# Finding the biaxial strain in the (010) plane that gives NaMnPO4 (Pnma) a chosen density

For NaMnPO4 (Pnma), we look for the biaxial strain in the (010) plane that gives a density of 3.404 g/cm³, to within 0.009 g/cm³. Each run is a CHGNet 0.3.0 calculation in the chgnet package. Only the settings -3, -1.5, 0, +1.5 and +3 % are open to calculation, and no values in between can be tried.

The search opens with a run at 0 %, which gives 3.317 g/cm³. So far the value is too low. Physics gives a clear hint here: stretching a crystal usually lowers its density. Following that hint, we move to -3 % and obtain 3.400 g/cm³. This is within the tolerance, and the search ends here after two runs.